This entry searches 14 films that contain aluminium for one whose ionisation energy is 6.09 eV to within 0.04 eV. Candidates are calculated one after another with HSE06, using VASP 6.6.1. Before these calculations, each structure was relaxed with r2SCAN.

Earlier calculations have already provided the band gap of every candidate, summarised in the table that follows.

```
candidate           crystal structure                    film  band gap (eV)
Al3Sb2As(010)                    Imm2                  12.7 Å           1.34
Al4Sb2AsP(010)                     Cm                  10.4 Å           1.14
Al5SbAs3P(11-20)                  R3m                   4.0 Å           2.64
Al3SbAs2(11-20)                  P3m1                  10.3 Å           1.24
Sc3AlN4(11-20)                   R-3m                   7.7 Å           1.28
Al2InSb3(100)                   I-4m2                   6.7 Å           0.63
Al2GaSb3(11-20)                  P3m1                   4.3 Å           1.99
ScAl3N4(11-20)                   P3m1                   6.4 Å           3.67
Al7As5N2(110)                       –  14 Å, N at the surface           0.55
Al3Ga2As5(11-20)                  R3m                   4.0 Å           2.52
AlTlAsP(11-20)                   P3m1                  12.3 Å           1.08
AlGeP(11-20)                     P3m1                   3.9 Å           1.63
AlGa4Sb2As3(11-20)                R3m                   8.3 Å           1.48
Al2GaInSb4(010)                    Cm                  11.0 Å           1.15
```

For films that contain aluminium, earlier calculations indicate that where the band gap is larger, the ionisation energy is mostly higher as well. This trend steers the search.

First to be calculated is AlTlAsP(11-20), which comes out at 5.12 eV. The value is too low, which points to a larger band gap. The next choice, Al5SbAs3P(11-20) at 2.64 eV, yields 6.10 eV. This meets the target of 6.09 eV within the tolerance, so this crystal is the match, after two runs.